### Finding the strain along [001] under uniaxial stress for a target density in Mg3Zn2O5 (C2/m)

The task is to find the strain along [001] under uniaxial stress that gives Mg3Zn2O5 (C2/m) a density of 4.700 g/cm³. The result may differ from the target by 0.007 g/cm³. Each run uses SevenNet-l3i5 in SevenNet. Runs can be carried out at -3, -1.5, 0, +1.5 and +3 % and at no other settings.

A first calculation at 0 % yields 4.776 g/cm³.

The current value is too high. From physics, stretching a crystal usually lowers its density. The search therefore moves to +1.5 %. This run gives 4.739 g/cm³.

By a linear estimate, the target lies at about +3.1 %. We take the nearest available setting, +3 %. The result is 4.701 g/cm³.

The result falls inside the tolerance. The search is complete.